# Tuning the band gap of NbAsO4 (Pna2_1) by strain along [001] under uniaxial stress

At which strain along [001] under uniaxial stress does the band gap of NbAsO4 (Pna2_1) equal 2.787 eV, within 0.007 eV? PBE calculations in VASP 6.6.1 are used to answer this. All structures used here had previously been relaxed with PBEsol. Runs are available at 0, +0.8, +1.6 and +2.4 % and at no intermediate or further settings.

Starting at 0 %, the calculated value is 2.835 eV. The first run used a setting at one end of the available range, and the result was too high. Only settings on one side are therefore left, and +1.6 % was run next. It gave 2.773 eV. With the target between the results at 0 % and +1.6 %, a run at +0.8 % is made next and gives 2.806 eV. The target of 2.787 eV lies between the results for +0.8 % and +1.6 %, which are neighbouring settings, but neither result is within the tolerance. The closest is +1.6 %, with 2.773 eV. A straight line between the two results reaches the target at about +1.26 %.